## Locating the biaxial strain in the (10-10) plane at which SrHfCu10 (P6/mmm) attains a target density

This study identifies, by calculation, the biaxial strain in the (10-10) plane required for the density of SrHfCu10 (P6/mmm) to equal 8.67 g/cm³ within 0.01 g/cm³. All runs use PBEsol as implemented in Quantum ESPRESSO. The settings considered here are limited to -1.5, -0.75, 0, +0.75 and +1.5 %.

Starting at +0.75 %, we obtain 8.75 g/cm³.

The result to date is too high. It is established that stretching a crystal usually lowers its density, so the search continues with +1.5 %, for which a value of 8.67 g/cm³ is obtained. This value meets the target within the tolerance, and no further calculations are required.